The question is which of 12 crystals of space group R3 has a minimum direct gap of 3.02 eV, within 0.10 eV. The minimum direct gap is calculated with PBEsol in GPAW 26.7.0, one candidate after the other. Earlier calculations give the volume per atom of every candidate. The values are listed below.

```
candidate      volume per atom (Å³)
NaTi2BiO6                    11.649
Si6GeC5                      11.867
AlGa2InS6                    18.783
Al5InN6                      11.260
Zn6TeSeS4                    21.009
Mg6TeSeS4                    24.629
Sr2CaGa3Si3H3                17.809
Sc3AlO6                      10.733
ScAl5N6                      11.047
HfAl2SnO6                    10.669
Sc3InO6                      11.830
MgZnGe2O6                     9.894
```

The search relies on a rule for crystals of space group R3. From earlier results, those with a larger volume per atom mostly show a smaller minimum direct gap. First we calculate HfAl2SnO6. The minimum direct gap is 2.91 eV. This is too low. So a crystal with a smaller volume per atom is next: MgZnGe2O6, with 9.894 Å³. It gives 3.03 eV. This crystal meets the target of 3.02 eV. The search ends here.